Which of 14 crystals of space group Cm has an effective electron mass of 0.11 mₑ, within 0.02 mₑ? The effective electron mass is calculated with PBE in SIESTA 5.4.2, one candidate at a time. The crystal structures used here come from relaxations done with PBEsol.

Table of minimum direct gaps for the candidates, taken from earlier calculations:

| candidate | minimum direct gap (eV) |
|---|---|
| AlGa4As4P | 1.183 |
| ScInN2 | 1.472 |
| YSc2Ga3N6 | 1.123 |
| Y3Al5N8 | 2.542 |
| Cd4TeSeS2 | 0.644 |
| TaNbAl2O8 | 3.841 |
| Al4GaInN6 | 2.497 |
| YAl4GaN6 | 3.063 |
| In7AsP6 | 0.645 |
| AlGaO3 | 3.344 |
| Y2HfSiO7 | 4.916 |
| Y2HfGeO7 | 4.445 |
| Ga5BP6 | 1.615 |
| Al2SbAs | 0.695 |

Past results for crystals of space group Cm: where the minimum direct gap is larger, the effective electron mass is mostly larger too. Choosing candidates on that basis.

The first crystal calculated is Y2HfGeO7, giving 0.50 mₑ. The value is too high, so the next pick has a smaller minimum direct gap. Y3Al5N8, with 2.542 eV, gives 0.29 mₑ. The last two results, joined by a straight line, meet the target at a minimum direct gap of about 0.911 eV. Of the remaining crystals, YSc2Ga3N6 (1.123 eV) is closest. It gives 0.44 mₑ. This went the wrong way. YSc2Ga3N6 does not follow the rule, so there is more to it than the minimum direct gap. Search continues. Going to a smaller minimum direct gap because the value is too high: Cd4TeSeS2, minimum direct gap 0.644 eV, result 0.09 mₑ. Search finished with Cd4TeSeS2, at 0.09 mₑ, after four runs.